The search here runs through 12 indium-doped crystals that contain tin, looking for a change in volume per atom of 1.19 % within 0.07 %. Each candidate is calculated in turn with MACE-MPA-0, using MACE 0.3.16. Each candidate's distance to the site's neighbours has been calculated before, and the values are listed below.

```
candidate,crystal structure,defect,mean distance to neighbours (Å)
AuSn2,Pbca,"In-doped, cell of 24 atoms",2.881
SnSiO4,C222_1,"In-doped, cell of 24 atoms",2.058
GeSn3O8,Cmmm,"In-doped, cell of 24 atoms",2.153
MgCu4Sn,F-43m,"In-doped, cell of 24 atoms",3.009
La3Co4Sn13,Pm-3n,"In-doped, cell of 40 atoms",3.303
NaSn2,C2/m,"In-doped, cell of 24 atoms",2.968
SnSe,rock salt,"In-doped, cell of 32 atoms",3.015
Si2GeSnO8,Pm,"In-doped, cell of 48 atoms",2.107
Cu2ZnSnS4,Pmn2_1,"In-doped, cell of 32 atoms",2.520
SiGe2Sn3N8,Pm,"In-doped, cell of 28 atoms",2.104
Ba2ZrSnO6,P4/mmm,"In-doped, cell of 40 atoms",2.175
Si7Sn,P-43m,"In-doped, cell of 32 atoms",2.546
```

Previous results offer a hint for indium-doped crystals that contain tin: where the distance to the site's neighbours is larger, the change in volume per atom is mostly smaller. A calculation for In-doped GeSn3O8 opens the search and yields 0.60 %. Below the target, then. Next in line is In-doped SnSiO4, chosen for its smaller distance to the site's neighbours of 2.058 Å, and it gives 2.36 %. The last two points suggest, along a straight line, a distance to the site's neighbours near 2.121 Å. Among those left, In-doped Si2GeSnO8 is closest at 2.107 Å, and its result is 0.09 %. Since the value is below the target, In-doped SiGe2Sn3N8 follows, its distance to the site's neighbours of 2.104 Å being smaller. It returns 1.14 %. This crystal fits, and the search ends here.